For LaPt2SiGe (Pmm2), the volume per atom depends on the biaxial strain in the (100) plane. This search finds the biaxial strain in the (100) plane that gives a volume per atom of 20.29 Å³, within 0.04 Å³. The calculations are done with PBE in SIESTA. Only the settings 0, +1.5, +3 and +4.5 % are available for runs.

The starting setting is 0 %. The calculated value there is 19.40 Å³. The current value is too low. It is known that stretching a crystal usually gives it more volume. The search therefore moves to +1.5 %, which gives 19.71 Å³. The linear estimate through the two latest points is +4.3 %. Rounded to an available setting, this is +4.5 %. The calculation there gives 20.27 Å³. The result is close enough to the target. The search finishes after three runs.

The table below lists all runs described above, in the order in which they were made.

```
strain (%),volume per atom (Å³)
0,19.40
1.5,19.71
4.5,20.27
```